Question: which of 13 crystals of space group R-3 has a band gap of 4.07 eV, within 0.20 eV? The band gap is calculated for one candidate at a time with r2SCAN in the unnamed code. All geometries come from an earlier relaxation with PBE. Listed below is the mean atomic mass of each candidate, known in advance.

```
candidate  mean atomic mass (u)
ZnSiO3                       28
Li2TaPO6                     32
MgTiO3                       24
IrMo3O8                      51
GaInO3                       47
Ge                           73
PdPtF6                       52
Li2TaAsO6                    37
KSbO3                        42
TiCoO3                       31
HfFeO3                       56
Li2TaSbO6                    41
La2AlFeO6                    46
```

Among crystals of space group R-3, a higher mean atomic mass has mostly gone with a smaller band gap in earlier results, and the search uses this as a guide.

A first calculation for KSbO3 returns 3.21 eV. That is too low, so a crystal with a lower mean atomic mass is next: Li2TaAsO6, with a mean atomic mass of 37 u. It gives 3.11 eV. Against expectation, Li2TaAsO6 lands further from the target. Mean atomic mass alone does not decide the outcome, and the search goes on. With the result too low, the search moves to TiCoO3, whose mean atomic mass is 31 u, a lower value. It yields 0.98 eV. The result for TiCoO3 moved away from the target, against the rule of thumb, so mean atomic mass is not all that counts. The search continues. Next, MgTiO3, picked for its lower mean atomic mass of 24 u because the last value was too low. It returns 4.00 eV. That matches the target of 4.07 eV, and the search ends after four runs.